# Strain along [111] under uniaxial stress and the static permittivity of Ba2YNbO6 (Fm-3m)

Sought here is the strain along [111] under uniaxial stress at which Ba2YNbO6 (Fm-3m) attains a static permittivity of 87.76, within 0.50, as calculated with PBE in VASP 6.6.1. Runs are restricted to -0.75, 0, +0.75 and +1.5 %, and no intermediate settings can be computed.

The first run, at 0 %, gives 79.65. One run leaves the direction open, and the value is too low. The second run, at +0.75 %, gives 83.53. Drawing a straight line through the last two results puts the target near +1.57 %, so the next run is at +1.5 %. It gives 87.70. Since the result falls within the tolerance of the target, the search ends.

The table below gives every run in the order of execution.

```
strain (%)  static relative permittivity
0                                  79.65
0.75                               83.53
1.5                                87.70
```